The aim is to find, among 11 crystals of space group R3m, one with an effective electron mass of 0.113 mₑ, to within 0.020 mₑ. The effective electron mass is calculated with LDA in GPAW 26.7.0, one candidate at a time. The crystal structures had been relaxed beforehand with PBE+D3(BJ).

Earlier calculations give the following minimum direct gap for each candidate.

```
candidate  minimum direct gap (eV)
Zn2PI                        0.671
GaInS2                       0.718
LiGaNCl                      2.263
LiAlNCl                      4.273
LiYNCl                       3.372
MoSe2                        1.522
MoTeSe                       1.276
SnPbP2                       0.558
BiAsTeSe2                    0.348
WSeS                         1.802
ZnSnTeSe                     0.713
```

Earlier results for crystals of space group R3m show that those with a larger minimum direct gap mostly have a larger effective electron mass, which guides the choice.

The first candidate is SnPbP2, with an effective electron mass of 0.370 mₑ. That is too high. The next candidate has a smaller minimum direct gap: BiAsTeSe2 (0.348 eV), which gives 0.112 mₑ. This crystal is the one sought, and the search ends.